To find which of 12 crystals that contain cobalt has a density of 9.0 g/cm³ within 0.2 g/cm³, I calculated the candidates one by one using SevenNet 0.13.0 at the SevenNet-0 level.

Below, each candidate is listed with its mean atomic mass, which is already known.

\begin{tabular}{lrr}
\hline
candidate & structure & mean atomic mass (u) \\
\hline
CoIrSi2 & Pmn2\_1 & 77 \\
TiMnCo2 & Heusler & 55 \\
Co3W3Si2Ge & P-6 & 95 \\
MnCo6Pt & P4/mmm & 75 \\
Co6Ag5Ru3 & P3m1 & 85 \\
TiAlCo2 & P4/mmm & 48 \\
CoNiPd2Si2Ge2 & Pm & 66 \\
CoCu4 & C2/m & 63 \\
CoRh & WC type & 81 \\
Fe5Co2NiPd2 & Amm2 & 67 \\
Co6NiPt & P4/mmm & 76 \\
CoNi2Pt & Pmm2 & 93 \\
\hline
\end{tabular}

In earlier results for crystals that contain cobalt, those with a higher mean atomic mass mostly had a higher density. I relied on this when choosing the next candidate.

I began with CoIrSi2, which gave 9.7 g/cm³.

The value was too high. MnCo6Pt has a lower mean atomic mass (75 u) and gave 10.8 g/cm³.

Against expectation, MnCo6Pt moved the value away from the target, and the mean atomic mass is therefore not the whole story. As the result was above the target, the next candidate needed a lower mean atomic mass. CoCu4, with 63 u, gave 8.9 g/cm³.

This crystal is the one that was sought, and the search ended after three runs.